## Search for a given maximum zone-centre phonon frequency without LO shift among crystals that contain rubidium

For 13 crystals that contain rubidium, the maximum zone-centre phonon frequency without LO shift is calculated successively with MACE-MPA-0 in MACE 0.3.16 until one is found with a value of 484.5 cm⁻¹, within 30.0 cm⁻¹.

Earlier calculations provide the volume per atom of each candidate, as listed in the following table.

```
candidate,structure,volume per atom (Å³)
RbYMg4As4,P2/m,24.9
RbSe3Br,R3m,35.4
RbInS2,I4/mcm,28.9
RbKTe3,Cmc2_1,42.7
RbLiTa2O6,Pmm2,13.3
Rb4AuIrC4,P-3m1,27.0
RbScTi2O6,I-42m,11.6
RbKNb2O6,R3m,14.1
RbYTiO4,I4mm,16.2
RbHgBr3,cubic perovskite,36.4
RbMnCuN2,P-4m2,16.6
CsRbAgAuCl6,F-43m,27.9
RbKCd2O3,R-3m,30.3
```

Among crystals that contain rubidium, previous calculations indicate that a larger volume per atom generally accompanies a lower maximum zone-centre phonon frequency without LO shift. The search is directed accordingly.

The search begins with RbScTi2O6, for which the calculation gives 748.7 cm⁻¹.

Since the value exceeds the target, the search turns to a crystal with a larger volume per atom, namely RbYTiO4 (16.2 Å³). The result is 859.8 cm⁻¹.

The calculation for RbYTiO4 departs from the target rather than approaching it. This indicates that other factors besides the volume per atom play a part. The search goes on. As the result is too high, RbYMg4As4 is chosen next, its volume per atom of 24.9 Å³ being larger. It produces 280.2 cm⁻¹.

This result is too low, so a crystal with a smaller volume per atom is taken next: RbMnCuN2, whose volume per atom is 16.6 Å³. It gives 471.1 cm⁻¹.

Accordingly, this is the crystal sought, and no further candidates need to be examined.